This section searches for the strain along [1-100] under uniaxial stress that brings the uniaxial stress of ZrTaCN (P3m1) to -7.900 GPa, to within 1.000 GPa, using r2SCAN+D3(BJ)-ATM calculations in the unnamed code. Calculations can be run only at the settings -2.4, -1.2, +1.2 and +2.4 %, so the answer has to be taken from among these values.

The search starts at -2.4 %, with a result of -10.213 GPa. Here the value is too low, and more stretching needs more tensile stress. This points to +1.2 % as the next setting, which yields 4.936 GPa.

The runs at -2.4 % and +1.2 % bracket the target. The next run, at -1.2 %, gives -5.026 GPa. No setting reaches the target of -7.900 GPa. The neighbouring settings -2.4 % and -1.2 % give results on either side of it, but neither lies within the tolerance. The closer of the two is -2.4 %, with -10.213 GPa. A straight line between the two results crosses the target at about -1.9 %.